**Biaxial strain in the (001) plane needed for a chosen density in Al2Cu (antifluorite)**

Question: at which biaxial strain in the (001) plane does the density of Al2Cu (antifluorite) reach 4.21 g/cm³, within 0.01 g/cm³? We answer this with EAM calculations in LAMMPS. Only the settings -3, -1.5, 0, +1.5 and +3 % are available for runs.

At 0 %, the first calculation gives 4.29 g/cm³.

The last result is too high. The relevant physics is that stretching a crystal usually lowers its density. +1.5 % lies on the side this suggests. Its result is 4.22 g/cm³.

That is close enough to 4.21 g/cm³. We stop after two runs.